At which pressure does the elastic constant C33 of PdTe2 (CdI2 type) come to 82 GPa, within 1 GPa? PBEsol calculations in VASP were used to find out. The calculations could be set up at 0, 0.5, 1 and 2 GPa and at no other settings.

At 1 GPa, the initial run yielded 91 GPa. The first value was above the target. A probe at 2 GPa was made next and yielded 100 GPa. A straight line through the last two runs reached the target at about 0.00 GPa. The nearest available setting was 0 GPa, which gave 83 GPa. The tolerance was met, and the search ended here.